Finding the share of Te replaced by Se for a set volume per atom in CdTe (wurtzite)

This entry finds the share of Te replaced by Se at which the volume per atom of CdTe (wurtzite) reaches 28.9 Å³, within 0.3 Å³. Calculations with PET-MAD-S 1.6+D3(BJ) in UPET 0.3.1 supply each value. Runs are possible at 0, 25, 62.5, 87.5 and 100 % only.

At 25 %, the first calculation gives 33.0 Å³. That exceeds the target. To learn which way to go, a second run at 0 % follows and returns 34.6 Å³. By a linear estimate from the last two runs, the target lies at about 89 %. At the nearest setting, 87.5 %, the result is 29.1 Å³. This lies within the tolerance, so the search stops here.